Which biaxial strain in the (001) plane gives TiSi (Cmmm) a volume per atom of 13.956 Å³, to within 0.040 Å³? PBEsol runs in SIESTA settle this. Only the settings -1.5, 0, +1.5 and +3 % are available for runs.

The first run, at 0 %, gives 14.211 Å³. So far the value is too high, and stretching a crystal usually gives it more volume. Hence the next run uses -1.5 %. Result: 13.963 Å³. The result is close enough to 13.956 Å³, and the search is complete after two runs.